On finding a specified formation energy among crystals that contain indium

One of 12 crystals that contain indium is to be identified whose formation energy comes to −2.37 eV/atom, within 0.08 eV/atom. The candidates are calculated in turn with PBEsol in VASP. The candidates are listed below with their mean atomic mass, which is known beforehand.

| candidate | mean atomic mass (u) |
|---|---|
| InAg2Au (P4/mmm) | 132 |
| Al3Ga2InSb6 (Pm) | 89 |
| GaInS3 (R3c) | 56 |
| Ga6In2SbAsP6 (P1) | 64 |
| CrInF4 (P-43m) | 40 |
| In4Sb2PN (R3m) | 93 |
| GaIn4Sb3As2 (R3m) | 104 |
| Ga2InB3As2P4 (P1) | 47 |
| Al3GaIn2Sb5As (Cm) | 89 |
| TiInCu2 (Heusler) | 72 |
| NaInGeF6 (F-43m) | 36 |
| GaIn2As2P (Cm) | 80 |

Within crystals that contain indium, those with a higher mean atomic mass have in earlier results mostly shown a higher formation energy. The next candidate is chosen with this in mind.

1. The first calculation, for Al3GaIn2Sb5As, yields a formation energy of −0.12 eV/atom.
2. Since the value is too high, the search moves to a lower mean atomic mass and takes NaInGeF6 (36 u), which yields −2.42 eV/atom.

The crystal sought has thereby been found, after two runs in total.